**Lattice parameter a of Rb2KNb3O9 (P3m1) as a function of pressure**

We want the pressure at which Rb2KNb3O9 (P3m1) has a lattice parameter a of 5.602 Å, to within 0.007 Å. The runs below use r2SCAN in VASP 6.6.1. For this question, the choice is limited to 0, 3, 6 and 12 GPa, since those are the only settings at which runs are possible.

At 0 GPa, the result is 5.746 Å. The current value is too high, and pressure usually shortens the lattice parameters. This points to 6 GPa as the next setting. The run gives 5.661 Å. Fitting a straight line to the last two runs gives about 10.2 GPa. The nearest available setting, 12 GPa, yields 5.600 Å. That result is close enough to the target, and the search ends.